At what thickness of a film with (110) faces does the electron affinity of GaAs (zinc blende) come to 3.4 eV, within 0.1 eV? To find out, calculations were run with revPBE+D3 in SIESTA 5.4.2. Before these calculations, the structures had been relaxed with PBE. Calculations are available only at the settings 4.1, 8.2, 12.2 and 16.3 Å.

The first run, at 8.2 Å, gives 3.6 eV.

Since the result is too high and its dependence on the setting is not yet known, a second calculation is made at 4.1 Å, giving 3.4 eV. The result falls within the tolerance, which ends the search after two runs.